Control of the effective electron mass of Ge2SiN4 (Cc) by the pressure

The effective electron mass of Ge2SiN4 (Cc) should reach 0.291 mₑ, within 0.006 mₑ. The pressure needed for this is found from PBEsol calculations in GPAW 26.7.0. Calculations are available only at the following settings: 0, 4, 8 and 16 GPa.

The run at 4 GPa comes first and gives 0.310 mₑ. The value is too high. With only one run the direction is unknown, so a second run follows at 16 GPa, giving 0.405 mₑ. The last two runs, joined by a straight line, meet the target at about 1.6 GPa. The run at 0 GPa, the nearest available, gives 0.294 mₑ. The target of 0.291 mₑ is thus met within the tolerance, and the search stops here.